This section seeks, among 10 crystals of space group Fm-3m that contain fluorine, one whose density is 7.0 g/cm³ within 0.1 g/cm³. Each candidate is calculated in turn with r2SCAN in GPAW 26.7.0.

Already known for all candidates, the mean atomic mass is collected in the table below.

| candidate | mean atomic mass (u) |
|---|---|
| Cs2GeF6 | 50 |
| K2NaRhF6 | 32 |
| NaTl2RhF6 | 65 |
| K2NaYF6 | 30 |
| Cs2NaAgF6 | 51 |
| Na2InAgF6 | 38 |
| Na3InF6 | 30 |
| Cs2KAgF6 | 53 |
| Rb2InCuF6 | 46 |
| Cs2RbAgF6 | 57 |

Earlier results for crystals of space group Fm-3m that contain fluorine show that those with a higher mean atomic mass mostly have a higher density. This guides the choice among the candidates.

1. Starting with Cs2KAgF6, the calculation gives 4.5 g/cm³.
2. With the value too low, NaTl2RhF6 follows, having a higher mean atomic mass of 65 u. It gives 7.0 g/cm³.

The tolerance is satisfied, which identifies this crystal as the one the search was looking for.